Aim: find the biaxial strain in its plane at which Hf3SnSe2S6 (single layer) has a mean nearest-neighbour distance of 2.592 Å, within 0.001 Å. Calculations with PBE in the unnamed plane-wave code. Only the following settings are open for runs: 0, +0.75, +1.5 and +3 %.

Initial setting 0 %. Result: 2.586 Å.

With the value too low, +0.75 % is taken next, since stretching a crystal usually moves its atoms apart. Obtained: 2.592 Å.

The target was 2.592 Å, and this result is within tolerance. Done.